We search 9 crystals of three elements for an effective hole mass of 0.693 mₑ, allowing 0.070 mₑ either way. One candidate at a time, the effective hole mass is calculated with PBEsol in VASP.

Earlier calculations give us a starting point: the band gap of each candidate, shown in the table below.

<table>
<tr><th>candidate</th><th>structure</th><th>band gap (eV)</th></tr>
<tr><td>Ag3AsSe3</td><td>R3c</td><td>0.41</td></tr>
<tr><td>HfTi7O16</td><td>P1</td><td>2.41</td></tr>
<tr><td>LuScO3</td><td>R-3c</td><td>2.95</td></tr>
<tr><td>Na3AsSe4</td><td>I-43m</td><td>0.38</td></tr>
<tr><td>YClO</td><td>P4/nmm</td><td>4.86</td></tr>
<tr><td>Cs2RbI3</td><td>P-3m1</td><td>3.65</td></tr>
<tr><td>CsP4F13</td><td>I-4</td><td>4.59</td></tr>
<tr><td>Ge4SnTe5</td><td>Cm</td><td>0.29</td></tr>
<tr><td>GdGaO3</td><td>R3c</td><td>3.18</td></tr>
</table>

Earlier results for crystals of three elements show that those with a larger band gap mostly have a larger effective hole mass as well. We use this to guide the choice among the candidates. We begin with CsP4F13, which gives 3.810 mₑ. The value lies above the target, so we turn to Na3AsSe4, whose band gap of 0.38 eV is smaller. It comes out at 0.726 mₑ. So this crystal is the one we were searching for, and we can stop here.